The change in volume per atom of gallium-doped crystals that contain oxygen and the search for a target value

A change in volume per atom of 1.24 % is wanted, within 0.10 %. The candidates are 15 gallium-doped crystals that contain oxygen. Each is calculated in turn, with MACE-MPA-0 in MACE.

The distance to the site's neighbours of each candidate is known from earlier calculations. The values are listed below.

```json
[
  {"candidate": "Mg6ZnO7", "crystal structure": "C2/m", "defect": "Ga-doped, cell of 42 atoms", "mean distance to neighbours (Å)": 2.0745},
  {"candidate": "TiZnO3", "crystal structure": "R-3", "defect": "Ga-doped, cell of 40 atoms", "mean distance to neighbours (Å)": 2.0534},
  {"candidate": "Zn2GeSnO6", "crystal structure": "R3", "defect": "Ga-doped, cell of 40 atoms", "mean distance to neighbours (Å)": 2.0109},
  {"candidate": "RuO2", "crystal structure": "P4_2/mnm", "defect": "Ga-doped, cell of 24 atoms", "mean distance to neighbours (Å)": 2.0196},
  {"candidate": "Mg3CdO4", "crystal structure": "P-4m2", "defect": "Ga-doped, cell of 32 atoms", "mean distance to neighbours (Å)": 1.9099},
  {"candidate": "ZnAl2O4", "crystal structure": "spinel", "defect": "Ga-doped, cell of 28 atoms", "mean distance to neighbours (Å)": 1.9033},
  {"candidate": "Zr2HfSiO8", "crystal structure": "I-4", "defect": "Ga-doped, cell of 48 atoms", "mean distance to neighbours (Å)": 1.8695},
  {"candidate": "MgHfSi2O7", "crystal structure": "C2", "defect": "Ga-doped, cell of 33 atoms", "mean distance to neighbours (Å)": 1.8619},
  {"candidate": "SnSiO4", "crystal structure": "Cmmm", "defect": "Ga-doped, +2% biaxial strain in the (001) plane, cell of 24 atoms", "mean distance to neighbours (Å)": 2.0124},
  {"candidate": "MgCdSn2O6", "crystal structure": "R3", "defect": "Ga-doped, cell of 40 atoms", "mean distance to neighbours (Å)": 2.0556},
  {"candidate": "Co2SiO4", "crystal structure": "spinel", "defect": "Ga-doped, cell of 28 atoms", "mean distance to neighbours (Å)": 1.8923},
  {"candidate": "MgZn2O3", "crystal structure": "Cmc2_1", "defect": "Ga-doped, cell of 24 atoms", "mean distance to neighbours (Å)": 1.9048},
  {"candidate": "TiSiO4", "crystal structure": "P321", "defect": "Ga-doped, cell of 36 atoms", "mean distance to neighbours (Å)": 1.8345},
  {"candidate": "Mg3Zn2O5", "crystal structure": "R-3m", "defect": "Ga-doped, cell of 40 atoms", "mean distance to neighbours (Å)": 2.0751},
  {"candidate": "Si3SnO8", "crystal structure": "Immm", "defect": "Ga-doped, cell of 48 atoms", "mean distance to neighbours (Å)": 1.9755}
]
```

It has been found for gallium-doped crystals that contain oxygen that, where the distance to the site's neighbours is larger, the change in volume per atom is mostly smaller. This guides the search.

A first calculation is made for Ga-doped MgCdSn2O6. It gives -1.02 %. This is too low. So a crystal with a smaller distance to the site's neighbours is taken next: Ga-doped Mg3CdO4, with 1.9099 Å. It gives 0.33 %. Too low a value is found. Next comes Ga-doped MgHfSi2O7, whose distance to the site's neighbours is smaller, at 1.8619 Å. The result is 1.58 %. From a straight line through the last two results, about 1.8750 Å is expected for the distance to the site's neighbours. Ga-doped Zr2HfSiO8 is nearest among those left, with 1.8695 Å. It gives 2.17 %. The result for Ga-doped Zr2HfSiO8 does not follow the rule of thumb. It is further from the target. More than the distance to the site's neighbours must matter. The search continues. As the result was too high, Ga-doped MgZn2O3 followed, with a larger distance to the site's neighbours of 1.9048 Å. It gave 0.73 %. A straight line through the last two results puts the target at a distance to the site's neighbours of about 1.8923 Å. Of the crystals left, Ga-doped Co2SiO4 comes nearest, with 1.8923 Å. It gives 1.30 %. With this crystal, the search is complete after six runs.